The question is which of 17 crystals of three elements has a density of 6.4 g/cm³, within 0.2 g/cm³. We calculate the density for one candidate at a time, with PBE in VASP.

Each candidate is listed below with its mean atomic mass, which is known in advance.

```
candidate,structure,mean atomic mass (u)
Cd3TeO2,P6/mmm,82.8
SrOs4As12,Im-3,102.8
Sr4HfO,P6/mmm,90.8
CdSn2O3,P6_3/mcm,66.3
RbAgBr2,R-3m,88.3
SrAl2O2,P6/mmm,34.7
Al4B3Sb,P1,32.8
ZrTi2C3,P-3m1,37.2
K3TaH6,Fm-3m,30.4
Sb2P3H,P-3m1,56.2
LiTa4O,F-43m,124.5
La2SnO4,I4mm,65.8
BeGa2Se4,I-4,66.3
AlB2As3,P-3m1,45.6
Mn2PdCl,P4/mmm,62.9
Si2BiTe5,P3m1,112.9
InB3As4,Amm2,55.9
```

Earlier results for crystals of three elements show that those with a higher mean atomic mass mostly have a higher density. This guides the choice of the next candidate.

For Mn2PdCl, the first candidate, the density is 6.1 g/cm³.

That is too low, so a crystal with a higher mean atomic mass is next: CdSn2O3, with a mean atomic mass of 66.3 u. It gives 6.9 g/cm³.

We are above the target and go to a lower mean atomic mass: the calculation for La2SnO4, with a mean atomic mass of 65.8 u, yields 6.4 g/cm³.

The search is complete: this is the crystal we were after, found after three runs.